**Search over pressure for the target lattice parameter a of MgCu3S4 (P4mm)**

This search looks for the pressure at which the lattice parameter a of MgCu3S4 (P4mm) comes to 6.1800 Å, within 0.0100 Å, using PBE in VASP. For this question, the workflow performs runs at 0, 4, 8, 12 and 16 GPa and at no intermediate setting.

Starting at 8 GPa, the calculation gives 6.2301 Å.
The current result is too high, and pressure usually shortens the lattice parameters. The next run therefore uses 12 GPa and yields 6.1766 Å.
This lies within the tolerance of the target, so the search ends here.
Interpolating between the runs puts exactly 6.1800 Å at about 11.75 GPa.